Let me now determine at which pressure the minimum direct gap of Zn2Al3InO8 (R-3m) equals 3.00 eV to within 0.02 eV. I calculate it with PBEsol, running GPAW. Keep in mind that the only settings I am able to compute are 0, 4, 8 and 12 GPa.

To start, I take 0 GPa and get 2.90 eV. Since the first run sat at the edge of the range and fell short, I can only move in one direction. I take 4 GPa and obtain 3.01 eV. The result lies within the tolerance of the target, so I am done after two runs. For exactly 3.00 eV, interpolation between the runs gives about 3.64 GPa.